Matching a desired minimum direct gap within a set of crystals that contain lead

Among 12 crystals that contain lead, I looked for one with a minimum direct gap of 4.107 eV within 0.100 eV, calculating the minimum direct gap with HSE06 in the unnamed plane-wave code for one candidate at a time. From earlier calculations, I compiled the volume per atom of all candidates, as listed below.

| candidate | structure | volume per atom (Å³) |
|---|---|---|
| PbTe | rock salt | 34.607 |
| BePbN2 | I-42d | 11.694 |
| SnPb6Te7 | R-3m | 34.248 |
| Ti3Pb2O8 | C2/m | 14.187 |
| ScTaPb2O6 | Fm-3m | 13.396 |
| HgPb2SeS2 | P-3m1 | 25.363 |
| ScTaPb2O6 | P2_1/c | 13.306 |
| HfPbO3 | R3m | 14.440 |
| SrHf2PbO6 | Imm2 | 13.812 |
| PbSeS | P4/mbm | 25.419 |
| SrPb3O4 | I4mm | 21.662 |
| SnPbO3 | R3m | 13.790 |

Earlier results for crystals that contain lead show that those with a larger volume per atom mostly have a smaller minimum direct gap. I used this trend to guide the choice of candidates.

I began with PbTe and found a minimum direct gap of 1.181 eV.

This is too low, so I turned to a crystal with a smaller volume per atom: HfPbO3, whose volume per atom is 14.440 Å³. It gave 4.181 eV.

This crystal is therefore the one I was looking for.